The goal is to find, among 13 crystals that contain niobium, one with a Young's modulus of 185.70 GPa ± 7.00 GPa. Each candidate is calculated with MACE-MPA-0 in MACE.

For each candidate, the volume per atom is already known from previous calculations:

```
candidate    structure  volume per atom (Å³)
Nb3CrN4           C2/m                10.522
TaNb2Sb           Ama2                18.690
TaNbP2O10         P4mm                12.505
HfNb2VN4          Pmm2                10.505
NbVSi2            Pmmm                14.525
Ti2NbAl3         P-3m1                16.464
Zr2HfNb2O10       R-3m                10.979
YTaNbInO8           P2                12.886
NbFeO4            Cmmm                11.544
NaNb2AgO6           R3                12.720
HfTa3NbC5           Cm                11.992
HfNbO4          Pmn2_1                20.548
NbCo6Si6        P6/mmm                11.758
```

The choice of candidate follows a trend seen in earlier results for crystals that contain niobium: a larger volume per atom mostly comes with a lower Young's modulus.

1. First, HfNb2VN4 is calculated, giving a Young's modulus of 340.82 GPa.
2. Too high. The next candidate, NbVSi2, has a larger volume per atom of 14.525 Å³ and gives 187.49 GPa.

The search therefore ends here, with this crystal as the one sought.